For BaMg2P2 (P-3m1), the question is which biaxial strain in the (10-10) plane yields a density of 3.275 g/cm³, within 0.010 g/cm³. The answer is sought through PBE calculations performed with VASP. The runs were restricted to -1.2, 0, +1.2 and +2.4 %, and no other settings can be evaluated.

At 0 %, the initial calculation yields 3.241 g/cm³. At this stage the result is too low. It is known that stretching a crystal usually lowers its density. The search therefore moves to −1.2 %, where the value is 3.297 g/cm³. No available setting meets the tolerance. The target of 3.275 g/cm³ lies between the results for −1.2 % and 0 %, which are neighbouring settings, yet neither result is close enough. The nearest is −1.2 %, with 3.297 g/cm³. Linear interpolation between the two results reaches the target at about −0.7 %.